Problem: determine the strain along the line at right angles to a shortest lattice vector under uniaxial stress that gives C (single layer) a mean nearest-neighbour distance of 1.423 Å ± 0.001 Å. Method: PBEsol, as run in GPAW. Runs can be carried out at 0, +1.2, +2.4 and +4.8 %, and at no other setting.

The first run, at 0 %, gives 1.419 Å.

So far the value is too low. It is known that stretching a crystal usually moves its atoms apart. The search therefore moves to +1.2 %, with the result 1.423 Å.

The answer is therefore +1.2 %, which gives 1.423 Å. The search required two runs.